# Crystals of space group P-6m2 with a target elastic constant C13: a computational search

Among 12 crystals of space group P-6m2, we seek one with an elastic constant C13 of 136.25 GPa within 4.00 GPa. The elastic constant C13 is calculated for one candidate at a time with SevenNet-l3i5 in SevenNet 0.13.0.

The following table gives the volume per atom of the candidates, taken from previous calculations.

```
candidate  volume per atom (Å³)
TiNbN2                   10.413
Zn3AsP                   20.606
Sc2AlSb3                 25.807
AlGaIn2S6                21.517
Sc2AlGaO6                10.966
Mg3CuS4                  20.262
Ti6PdIr                  16.318
Sr2Cd5Co5                20.392
Al3Cu3Rh2                14.804
Sc2CuSiN4                11.433
TiNb2CN2                 11.161
Co2AuSn                  17.062
```

The choice of the next candidate is informed by earlier results for crystals of space group P-6m2, in which the elastic constant C13 tends to be lower where the volume per atom is larger. We begin with Sr2Cd5Co5, for which the elastic constant C13 comes out as 46.21 GPa. With the result too low, TiNbN2 is selected for its smaller volume per atom (10.413 Å³). Its calculated value is 163.52 GPa. The linear estimate based on the preceding two results gives a volume per atom of roughly 12.733 Å³. We therefore calculate Sc2CuSiN4 (11.433 Å³), the closest remaining candidate, and obtain 129.84 GPa. Drawing a straight line through the last two points, the target corresponds to a volume per atom near 11.239 Å³. Of those left, TiNb2CN2 is closest at 11.161 Å³, and its result is 122.76 GPa. The result for TiNb2CN2 moved away from the target, contrary to the rule of thumb, indicating that the volume per atom is not the only factor. The search continues. With the result too low, Sc2AlGaO6 is selected for its smaller volume per atom (10.966 Å³). Its calculated value is 136.74 GPa. This identifies the crystal sought, and no further candidates need to be examined.